The question here is the biaxial strain in the (010) plane at which the volume per atom of Ni3Pd2PtSi3 (Amm2) comes to 12.678 Å³, within 0.020 Å³. It is answered by calculations with PBE in VASP 6.6.1. Calculations can be done at -1.6, -0.8, 0, +0.8 and +1.6 % and at no other setting.

Starting at 0 %, the result is 12.822 Å³. It is known that stretching a crystal usually gives it more volume. With the current value too high, the search continues at -1.6 %, which yields 12.665 Å³.

With this value the target of 12.678 Å³ is met, and no further run is needed. An interpolation between runs puts the exact value of 12.678 Å³ at about -1.468 %.